Finding the biaxial strain in the (001) plane that gives In7As3P3N (Imm2) a set volume per atom

The question is which biaxial strain in the (001) plane brings the volume per atom of In7As3P3N (Imm2) to 24.77 Å³, within 0.02 Å³. Each run uses SevenNet-l3i5+D3(BJ) in SevenNet 0.13.0. Runs can be made at -0.75, 0, +0.75 and +1.5 % and at no other settings.

A first calculation at 0 % yields 24.92 Å³. The value so far is too high. Since stretching a crystal usually gives it more volume, the next run uses -0.75 %, which gives 24.77 Å³. That is close enough to 24.77 Å³, within tolerance, so no further run is made.